**Strain along [001] under uniaxial stress as a means to set the volume per atom of Al4As3PO16 (I-4)**

Using VASP with PBE, we search for the strain along [001] under uniaxial stress that brings the volume per atom of Al4As3PO16 (I-4) to 16.77 Å³ within 0.01 Å³. The accessible settings are restricted to -3, -1.5, 0, +1.5 and +3 %.

A first calculation at -1.5 % yields 16.71 Å³.

With the value too low, the next step follows from physics: stretching a crystal usually gives it more volume. Hence +1.5 %, giving 16.84 Å³.

The linear estimate is about -0.1 %. Its nearest available setting, 0 %, returns 16.77 Å³.

The target is reached at 0 %, with 16.77 Å³.